At which biaxial strain in the (001) plane does the mean nearest-neighbour distance of Ba4BiSb (I4mm) come to 3.613 Å, to within 0.001 Å? This question is addressed through PBE calculations carried out in VASP. The available settings are limited to -2.4, -1.6, -0.8 and 0 %, and calculations at intermediate values are not possible.

The initial run was made at −2.4 % and produced 3.619 Å. The first run used the setting at one end of the range, and its value came out too high. That leaves only the settings on one side, so −1.6 % is tried next. It gives 3.613 Å. This lies within the tolerance of the target, and the search is concluded after two runs.